Finding the pressure that gives SiO2 (C222_1) a chosen density

HSE06 calculations in the unnamed code are used to find the pressure at which the density of SiO2 (C222_1) equals 2.36 g/cm³ to within 0.03 g/cm³. Runs are available at 0, 1.5, 3 and 4.5 GPa and at no other settings.

A first calculation at 0 GPa returns 2.15 g/cm³.

The value obtained so far is too low. Since pressure raises the density, the next run uses 3 GPa, which gives 2.44 g/cm³.

A straight line through the last two runs reaches the target at about 2.2 GPa. The nearest available setting is 1.5 GPa, which gives 2.31 g/cm³.

The search ends without a match. The target of 2.36 g/cm³ falls between the results of 1.5 GPa and 3 GPa, which are adjacent among the available settings, yet neither comes within the tolerance. Of the two, 1.5 GPa is closer, at 2.31 g/cm³, and linear interpolation puts the target near 2.1 GPa.